The aim is the pressure at which MgSi2GeN4 (I-4) has a mean nearest-neighbour distance of 1.845 Å (tolerance 0.002 Å). Runs were done with r2SCAN in VASP 6.6.1. The setting can only take the values 0, 4, 8 and 16 GPa.

First run, at 0 GPa: 1.868 Å. The value so far is too high. Since pressure usually brings the atoms closer together, the next setting to try is 8 GPa, which gives 1.845 Å. The target was 1.845 Å, and this result is within the tolerance, which ends the search.